# The biaxial strain in its plane at which In3Se2S (single layer) reaches a chosen band gap

Using PBEsol as run in Quantum ESPRESSO 7.5, calculations are performed for In3Se2S (single layer) at several values of the biaxial strain in its plane until its band gap lies within 0.020 eV of 1.561 eV. Only the settings 0, +0.5, +1 and +1.5 % are available for the runs.

The first calculation, at 0 %, gives 1.698 eV. With the first run at an extreme setting and its value too high, all remaining choices lay on one side. Of these, +0.5 % was taken next. Its result was 1.613 eV. A straight line through the last two results reaches the target at about +0.81 %. The nearest available setting is +1 %, which gives 1.528 eV. The search ends without a setting that meets the target of 1.561 eV. It lies between the results of +0.5 % and +1 %, two neighbouring settings, and neither is close enough. The nearer one is +1 %, which gives 1.528 eV. Joining the two results by a straight line, one would expect to reach the target at about +0.81 %.